Using rev-vdW-DF2 in VASP 6.6.1, we search for the strain along [0001] under uniaxial stress at which the band gap of Si2H2O3 (R-3) equals 6.20 eV to within 0.01 eV. Here the choice is limited: a run can be performed at -1.2, 0, +1.2 and +2.4 %, and at no other setting.

We begin at 0 %, where the calculation yields 6.13 eV. We are below the target and need a second point to see which way to go. At +1.2 % the calculation gives 6.16 eV. If we draw a straight line through the last two results, it meets the target at roughly +2.8 %. We therefore run at +2.4 %, the closest setting available, and obtain 6.20 eV. This meets the target of 6.20 eV within the tolerance, which brings the search to an end.